# Matching a target longitudinal speed of sound among crystals of three elements

Question: which of 12 crystals of three elements reaches a longitudinal speed of sound of 6.499 km/s, within 0.200 km/s? Candidates are taken one by one and calculated with PET-OMat-S in UPET. The table below collects the volume per atom for every candidate, as found in earlier calculations.

\begin{tabular}{lrr}
\hline
candidate & structure & volume per atom (Å³) \\
\hline
NbCrN2 & P-6m2 & 9.7 \\
Hf3Ti2N5 & Immm & 10.9 \\
Fe2Co5Ni & P4/mmm & 11.1 \\
Ca2CoO3 & Immm & 12.5 \\
ZrWN2 & Pmma & 11.3 \\
ZnCd3Te4 & P3m1 & 34.6 \\
TaFeO4 & Cmcm & 13.5 \\
BeHg3O4 & I-42m & 14.6 \\
MgHgS2 & P-4m2 & 24.9 \\
Ru4Te5Se3 & R3 & 20.8 \\
Zr3Ti4N7 & Immm & 10.8 \\
Ti3Mo2N5 & R-3m & 9.8 \\
\hline
\end{tabular}

In previous results for crystals of three elements, the longitudinal speed of sound is mostly lower when the volume per atom is larger. That trend guides which candidate to try. The search begins with NbCrN2, whose longitudinal speed of sound is 8.100 km/s. Since the value lies above the target, we take BeHg3O4, whose volume per atom is larger at 14.6 Å³. Its result is 3.610 km/s. The linear estimate from the last two results is a volume per atom of about 11.4 Å³. The closest remaining candidate is ZrWN2 (11.3 Å³). It gives 6.647 km/s. So this crystal meets the target 6.499 km/s, and no further candidates need to be checked.